The task is to find a biaxial strain in the (0001) plane for NbN (WC type). At that biaxial strain in the (0001) plane, the minimum optical phonon frequency should be 504.8 cm⁻¹, within 3.0 cm⁻¹. Calculations with optB88-vdW in SIESTA 5.4.2 answer this. The settings at which a calculation may be performed are restricted to -1, 0, +1 and +2 %.

The first run is at 0 %. It gives 515.7 cm⁻¹. The value is above the target. The direction is not yet known. A second run at −1 % gives 524.0 cm⁻¹. A straight line through the last two runs reaches the target at about +1.3 %. The nearest available setting is +1 %. It gives 498.8 cm⁻¹. The available settings cannot reach 504.8 cm⁻¹. The target lies between the results of the neighbours 0 % and +1 %. Each result is outside the tolerance. The nearer one belongs to +1 %: 498.8 cm⁻¹. On a straight line, the target would be reached at about +0.6 %.